We search for the pressure that brings the lattice parameter a of ZrHf2N2 (R3m) to 3.2075 Å, within 0.0030 Å, using PET-OMat-S calculations in UPET. Results can be obtained for 0, 2.5, 5 and 10 GPa, but not for intermediate or other settings.

We start at 0 GPa and obtain 3.2341 Å.

The value so far is too high. Since pressure usually shortens the lattice parameters, the next setting is 5 GPa, which gives 3.2069 Å. With the target of 3.2075 Å met within tolerance, no further run is needed. The search took two runs.